This memo sets out a search among 13 crystals that contain nitrogen for a minimum direct gap of 1.6 eV within 0.1 eV, calculating one candidate at a time with PBE in Elk 10.4.9. Relaxed structures from PBEsol served as the starting point for these calculations. For guidance, the mean atomic mass of each candidate, already known, is tabulated below.

| candidate | mean atomic mass (u) |
|---|---|
| Sr2IN (R-3m) | 79 |
| ScAl2InN4 (Pm) | 34 |
| TiNF (half-Heusler) | 27 |
| BaSrIN (R3m) | 91 |
| Sc3InN4 (P4/mmm) | 38 |
| ScGaN2 (R-3m) | 36 |
| YAlN2 (P-4m2) | 36 |
| SrCaNF (R3m) | 40 |
| Ca2HN (P-3m1) | 24 |
| YAlN2 (R-3m) | 36 |
| Al3InN4 (Pm-3m) | 31 |
| GaN (wurtzite) | 42 |
| Sc2InN3 (I4/mmm) | 41 |

In crystals that contain nitrogen, earlier calculations show the minimum direct gap tending to be smaller when the mean atomic mass is higher. Candidates are chosen with this in mind. SrCaNF was calculated first and gives 2.0 eV. Since the value is too high, the search moves to a higher mean atomic mass and takes GaN (42 u), which yields 2.0 eV. The value exceeds the target. We therefore moved to Sr2IN, whose mean atomic mass is higher at 79 u, and obtained 1.9 eV. Being too high, this points towards a higher mean atomic mass. The candidate BaSrIN, with a mean atomic mass of 91 u, gives 1.6 eV. That identifies the crystal sought. The search is complete after four runs.